The aim is to find, among 12 crystals of space group Pmc2_1, one whose longitudinal speed of sound is 5.1 km/s to within 0.1 km/s. Each candidate is calculated in turn with SevenNet-l3i5, using SevenNet 0.13.0. The table below lists the mean nearest-neighbour distance for each candidate, taken from earlier calculations.

```json
[
  {"candidate": "Ru2SiP", "mean nearest-neighbour distance (Å)": 2.353},
  {"candidate": "WMoN2", "mean nearest-neighbour distance (Å)": 2.180},
  {"candidate": "NiPdSn2", "mean nearest-neighbour distance (Å)": 2.624},
  {"candidate": "La4Se3SO2", "mean nearest-neighbour distance (Å)": 2.615},
  {"candidate": "Ni2SiGe", "mean nearest-neighbour distance (Å)": 2.321},
  {"candidate": "LiInSnO4", "mean nearest-neighbour distance (Å)": 2.027},
  {"candidate": "Mg3ZnSi2O8", "mean nearest-neighbour distance (Å)": 1.773},
  {"candidate": "Zr2S3O", "mean nearest-neighbour distance (Å)": 2.407},
  {"candidate": "Pd4SiGe", "mean nearest-neighbour distance (Å)": 2.458},
  {"candidate": "NbIr2MoSi2", "mean nearest-neighbour distance (Å)": 2.472},
  {"candidate": "BaNa2CdSb2", "mean nearest-neighbour distance (Å)": 3.154},
  {"candidate": "GaAlSb2", "mean nearest-neighbour distance (Å)": 2.685}
]
```

Past results for crystals of space group Pmc2_1 point the way: a larger mean nearest-neighbour distance has mostly come with a lower longitudinal speed of sound, and the choice follows from that.

1. The first candidate is Zr2S3O, and its longitudinal speed of sound comes out as 6.0 km/s.
2. The result is too high, so the next mean nearest-neighbour distance should be larger. NiPdSn2 has 2.624 Å. It gives 3.5 km/s.
3. From a straight line through the last two results, the target lies at a mean nearest-neighbour distance of about 2.485 Å. The best match left is NbIr2MoSi2, with 2.472 Å, and it gives 5.1 km/s.

That fits the target of 5.1 km/s, so this crystal is the answer.